Screening of crystals of space group Pm by shear modulus

Calculations with PET-OMat-S+D3(BJ) in UPET were performed for one candidate at a time, in order to identify among 11 crystals of space group Pm one whose shear modulus is 18.41 GPa, within 1.00 GPa. Earlier calculations have provided the volume per atom for each candidate. These values are given below.

```
candidate	volume per atom (Å³)
Mg2PbIBr5	30.3
AlInTeSe	29.5
WMoTeS3	19.4
Mg4Zn4Te5Se3	28.1
SiSnSe2S2	22.3
Bi4Sb3AsTe6Se6	29.5
Al3InSbAsP2	24.2
Bi4SeS3Cl4	25.9
Al4GaIn3As2P6	22.7
Sb4S4I3Br	28.2
Bi4Sb4Te5SeS6	28.2
```

The selection was guided by earlier results for crystals of space group Pm, in which a larger volume per atom is mostly accompanied by a lower shear modulus.

1. First, Bi4SeS3Cl4 was calculated, yielding a shear modulus of 9.22 GPa.
2. As the value fell short of the target, SiSnSe2S2, whose volume per atom is smaller at 22.3 Å³, was calculated next and gave 19.41 GPa.

This crystal was therefore identified as the one sought, after two runs.